The question here is which share of Ti replaced by Ni brings the lattice parameter c of Ti (hcp) to 4.200 Å within 0.030 Å, and we address it with MEAM in LAMMPS 22 Jul 2025. Only the settings 0, 25, 62.5 and 100 % were available for the calculations, and any answer must be drawn from them.

We begin at 25 %, which yields 4.502 Å. This is too high, and a single run does not show which way to go, so a second run is made at 100 %. It gives 4.083 Å. Following a linear estimate of about 79 % from the last two runs, we take the closest available setting, 62.5 %, which gives 4.196 Å. That is close enough to the target of 4.200 Å, and the search is complete after three runs.